Objective: the strain along [0001] under uniaxial stress at which NbAl10W (P312) has a volume per atom of 15.41 Å³, to within 0.01 Å³. Method: PBEsol as implemented in GPAW 26.7.0. Calculations are available only at the following settings: -3, -2, -1 and 0 %.

Starting at 0 %, the calculation returns 15.60 Å³. It is known that stretching a crystal usually gives it more volume. As the value so far is too high, the search moves to -1 %, which gives 15.52 Å³. The linear estimate is -2.4 %. The nearest setting, -2 %, is calculated next and gives 15.44 Å³. The target is not yet reached, though the direction is correct. At -3 % the result is 15.37 Å³. No setting meets the tolerance. The target of 15.41 Å³ lies between the results for -3 % and -2 %, which are neighbouring settings, but neither result is close enough. The closest is -2 %, at 15.44 Å³. Linear interpolation between the two places the target at about -2.4 %.